At what biaxial strain in the (0001) plane does the volume per atom of InSbTe2Se (R3m) equal 28.8 Å³ to within 0.1 Å³? This is determined by PBE+D3(BJ) calculations in VASP 6.6.1. Runs can be performed at -4.5, -3, -1.5 and 0 %, and at no other setting.

A first calculation at 0 % returns 29.1 Å³. The setting -1.5 % is chosen next, since the value so far is too high and stretching a crystal usually gives it more volume. The calculation at -1.5 % gives 28.7 Å³.

The value at -1.5 %, 28.7 Å³, satisfies the target of 28.8 Å³. Exact 28.8 Å³: about -1.12 %, by interpolation between runs.